We sought the biaxial strain in the (0001) plane at which the effective hole mass of W2Mo2SeS7 (P3m1) reaches 0.855 mₑ within 0.010 mₑ, using PBE+D3(BJ) calculations in VASP. Calculations are available only at the following settings: -2, -1, 0 and +1 %.

The search started at -1 % with a result of 0.925 mₑ. This is too high, and since the direction of change is not yet known, a second run was made at +1 %. It gives 0.807 mₑ. The straight line through the last two points meets the target at roughly +0.2 %. We therefore ran 0 %, the nearest available setting, and obtained 0.858 mₑ. The result is within the tolerance, so no further runs were required.